# Tuning the strain normal to the plane of Si2Ge3Pb (C222) by biaxial strain in the (010) plane

At which biaxial strain in the (010) plane does the strain normal to the plane of Si2Ge3Pb (C222) reach 2.4 %, within 0.2 %? Calculations with PBE in VASP answer this. Values are available at -3, -1.5, +1.5 and +3 %. Other settings have no entries.

First run: at +1.5 %, -1.2 %. The current value is too low. The next setting is -1.5 %, because a crystal that is stretched in a plane usually gets thinner across it. The result is 1.2 %. By a straight line through the last two points, the target lies at about -3.0 %. Nearest setting: -3 %. Result: 2.3 %. The result is within the tolerance, so no further run is needed.

The following table gives every run in order.

| strain (%) | normal strain (%) |
|---|---|
| 1.5 | -1.2 |
| -1.5 | 1.2 |
| -3 | 2.3 |